# Finding the biaxial strain in the (001) plane at which Mo (bcc) reaches a set basal-plane product of resistivity and mean free path

The task is to find the biaxial strain in the (001) plane at which Mo (bcc) has a basal-plane product of resistivity and mean free path of 6.021 ×10⁻¹⁶ Ω m², within 0.030 ×10⁻¹⁶ Ω m². The runs use r2SCAN in the unnamed plane-wave code. The setting must be one of -1.6, -0.8, +0.8 and +1.6 %, as no other runs are possible.

A first calculation at +0.8 % yields 6.351 ×10⁻¹⁶ Ω m². The result lies above the target. To find the direction, a second run is made at -1.6 %: 6.024 ×10⁻¹⁶ Ω m². This is within the tolerance, so the search ends here.